# Screening crystals of four elements by maximum zone-centre phonon frequency without LO shift

I searched 13 crystals of four elements for a maximum zone-centre phonon frequency without LO shift of 185.27 cm⁻¹, allowing 10.00 cm⁻¹ either way, calculating one candidate at a time with PBE+D3(BJ) in GPAW.

Earlier calculations give the mean nearest-neighbour distance for all candidates. I list them below.

| candidate | structure | mean nearest-neighbour distance (Å) |
|---|---|---|
| NaGaTeSe | P-6m2 | 2.6498 |
| LiBiSCl2 | Cmcm | 2.5344 |
| Ga4TeSeS2 | P3m1 | 2.4504 |
| ZrHf2Se5S | P3m1 | 2.6451 |
| BiSbTe2Se | P2_1/m | 2.9845 |
| Cu2WSe2S2 | P2 | 2.2983 |
| HfSnSe3S | P3m1 | 2.6539 |
| ZnCdAsI | P3m1 | 2.5943 |
| ZrHfSe2S2 | Pm | 2.5815 |
| Sb2TeSeS | R3m | 2.8516 |
| ZnHgBiI | P3m1 | 2.7824 |
| InSbTeSe2 | R3m | 2.8478 |
| PtSnSeS3 | P3m1 | 2.5109 |

Among crystals of four elements, the earlier calculations mostly pair a larger mean nearest-neighbour distance with a lower maximum zone-centre phonon frequency without LO shift. I applied this rule only to crystals of four elements when choosing the next candidate.

1. The search began with PtSnSeS3, which gave a maximum zone-centre phonon frequency without LO shift of 329.45 cm⁻¹.
2. Since the result was too high, the next candidate needed a larger mean nearest-neighbour distance. I chose ZnHgBiI, with 2.7824 Å, and got 180.36 cm⁻¹.

That matches the target of 185.27 cm⁻¹ within the tolerance, which makes this crystal the one sought. The search took two runs.